The biaxial strain in the (001) plane at which the minimum direct gap of Zn3Bi2S2Cl8 (C2/m) reaches 2.70 eV within 0.01 eV is sought. It is determined by optB88-vdW calculations with SIESTA. Relaxation of the crystal structures had been carried out with PBE+D3(BJ) in advance. The settings available for runs are limited to -1.5, -1, -0.5 and 0 %.

The first run, at 0 %, gives 2.64 eV. The opening run at the outermost setting gave too low a value. The search was accordingly continued on the only side left, with -0.5 %, for which 2.67 eV was obtained.

From a straight line through the last two results, the target is expected at about -1.00 %. The run at -1 %, the nearest possible, gives 2.70 eV. With this, 2.70 eV is matched within the tolerance after three runs, and the search is closed.